In5As2P3 (Cm): setting volume per atom by strain along [001] under uniaxial stress

At which strain along [001] under uniaxial stress does In5As2P3 (Cm) reach a volume per atom of 27.02 Å³, within 0.01 Å³? Runs with GFN1-xTB in tblite answer this. The grid of settings is fixed at -1.5, -1, -0.5 and 0 %, so every run has to use one of these.

The starting run, at 0 %, yields 27.12 Å³. As stretching a crystal usually gives it more volume, a value that is too high calls for a step toward -1 %. That run gives 27.02 Å³. Close enough to the target of 27.02 Å³. Search finished.